## Selecting by density from a set of crystals that contain tin

Among 12 crystals that contain tin, one with a density of 12.01 g/cm³, within 0.20 g/cm³, is to be found. Candidates are calculated one by one with r2SCAN in VASP 6.6.1. The mean atomic mass is already known for every candidate, as listed below.

| candidate | structure | mean atomic mass (u) |
|---|---|---|
| HfSi2SnO8 | Immm | 40 |
| SnNF | half-Heusler | 51 |
| LuAuSn | P6_3mc | 164 |
| CdSi2SnO6 | C2/c | 38 |
| Ba4Ti3SnS12 | I4mm | 60 |
| In2Ni3Sn2 | C2/m | 92 |
| Ca2TiSnO6 | Pmm2 | 34 |
| Si2Ge3Sn | P3m1 | 65 |
| Si2SnCO8 | Imm2 | 26 |
| TaSiSnC | Pmm2 | 85 |
| SnPbTe2 | Pmma | 145 |
| Ag2HgSnSe2S2 | Fmm2 | 95 |

Earlier calculations on crystals that contain tin show that the density mostly increases with the mean atomic mass. This rule, which we apply only to crystals that contain tin, guides the choice.

The first candidate is CdSi2SnO6, and its density comes out as 4.95 g/cm³.

The value falls short, which points to a crystal with a higher mean atomic mass. For LuAuSn (mean atomic mass 164 u) the calculation yields 11.95 g/cm³.

Since this crystal meets the target, the search is finished after two runs.